### Searching crystals of four elements for a chosen formation energy

The goal was to find, among 12 crystals of four elements, a crystal with a formation energy of −0.5701 eV/atom, give or take 0.0700 eV/atom. Candidates were calculated one by one with PBEsol in VASP 6.6.1.

The table below shows the volume per atom for every candidate, taken from earlier calculations.

| candidate | structure | volume per atom (Å³) |
|---|---|---|
| Al3Ga4InAs8 | R3m | 23.433 |
| Ti5AlSiC3 | R3m | 12.500 |
| Nd2FeNiO6 | P4/mmm | 10.638 |
| KH2Cl3O | Pc | 20.770 |
| Sc2CrN2O2 | P-6m2 | 10.895 |
| Zn2Hg4Te3Se3 | Pm | 29.382 |
| Y3ScNi4Bi4 | P-43m | 21.229 |
| In8SbAs2P5 | R3m | 27.185 |
| Hg4TeSeS2 | P-4m2 | 28.537 |
| Li4ScNbN4 | P2/m | 9.381 |
| FeNi4Pd2Pt | P4mm | 12.258 |
| ZrSnSe2S2 | P-4 | 29.224 |

Earlier results for crystals of four elements showed that those with a larger volume per atom mostly had a higher formation energy, and this guided the choice.

1. The search began with Al3Ga4InAs8, which gave −0.3316 eV/atom.
2. With the result too high, the next pick was KH2Cl3O, whose volume per atom was smaller at 20.770 Å³. It gave −1.0728 eV/atom.
3. Joining the last two results with a straight line suggested a volume per atom near 22.576 Å³. Y3ScNi4Bi4, at 21.229 Å³, was the nearest remaining choice and gave −0.7151 eV/atom.

The search ended without a match. Judging by the results so far and the rule that had guided the search, the crystal we wanted should have had a volume per atom between 21.229 Å³ and 23.433 Å³, yet none of the untried candidates fell in that range. The closest result, after three runs, was that of Y3ScNi4Bi4, at −0.7151 eV/atom.